Target elastic constant C13 among crystals that contain magnesium

The question here is which of 16 crystals that contain magnesium has an elastic constant C13 of 61 GPa, to within 3 GPa. We calculate the elastic constant C13 for one candidate at a time with MACE-MPA-0 in MACE. Earlier calculations give the following mean nearest-neighbour distances for the candidates.

| candidate | structure | mean nearest-neighbour distance (Å) |
|---|---|---|
| MgZn2Cd2O5 | R3m | 2.0346 |
| Mg4Te3Se | P-4m2 | 2.7385 |
| Mg3Zn2CuO6 | P3m1 | 1.9853 |
| MgGa6Pd | P4/mmm | 2.6263 |
| MgZn2Se3 | P-3m1 | 2.6901 |
| MgCdO2 | P3m1 | 2.0457 |
| MgGeN2 | P-6m2 | 2.0676 |
| Mg4ZnO5 | I4/m | 2.1174 |
| Mg2Zn2HgO5 | R3m | 2.0181 |
| Mg3ZnO4 | R-3m | 2.1280 |
| MgZn8CdO10 | P3m1 | 2.0110 |
| MgAlGaSe4 | R3m | 2.4965 |
| Mg2ZnCuO4 | P4/mmm | 2.1237 |
| MgHfCu2S4 | P-3m1 | 2.2287 |
| Mg4TeSeS2 | P3m1 | 2.5424 |
| Mg2In2O5 | P6_3/mmc | 2.0457 |

The choice is guided by earlier results for crystals that contain magnesium, in which candidates with a larger mean nearest-neighbour distance mostly have a lower elastic constant C13. A first calculation, for MgZn2Se3, yields an elastic constant C13 of 41 GPa. The value falls short of the target, which points to a smaller mean nearest-neighbour distance. The next candidate is Mg4TeSeS2, with 2.5424 Å, giving 32 GPa. For Mg4TeSeS2, the result moves away from the target, which the rule of thumb did not lead us to expect. Other factors besides the mean nearest-neighbour distance must play a part, so the search goes on. Since the value is too low, a crystal with a smaller mean nearest-neighbour distance comes next. That is MgHfCu2S4, at 2.2287 Å, and it yields 62 GPa. This is the crystal we were looking for, so the search ends here.